Calculations with HSEsol in VASP are used to search 11 crystals that contain lead for a band gap of 3.1 eV, within 0.1 eV. One candidate is calculated at a time. The calculations were performed on structures that had been relaxed beforehand with PBEsol. The table below lists the known mean atomic mass for each candidate.

| candidate | mean atomic mass (u) |
|---|---|
| HfTiPb2O6 (I4/m) | 73.7 |
| BaTi2PbO6 (I4mm) | 53.6 |
| Ba2ZrHf2TiPb2O12 (Fmmm) | 68.9 |
| SrCe2PbO6 (R3) | 67.1 |
| Pb6Te3SeS2 (P31m) | 147.4 |
| ZrCu2PbS4 (Pm) | 69.2 |
| PbZrO3 (P4mm) | 69.3 |
| SrTaPbBiO6 (Cm) | 78.1 |
| Pb2O3 (P2_1/c) | 92.5 |
| Pb4TeSe3 (C2/m) | 149.2 |
| GePb2Se3 (P-3m1) | 120.7 |

Previous results for crystals that contain lead suggest that a higher mean atomic mass is mostly accompanied by a smaller band gap. The next candidate is chosen on this basis.

The first candidate is GePb2Se3, whose band gap comes out as 0.4 eV. With the result too low, a candidate with a lower mean atomic mass is selected, namely BaTi2PbO6 at 53.6 u. It yields 3.1 eV. This crystal matches the target of 3.1 eV within the tolerance. The search ends after two runs.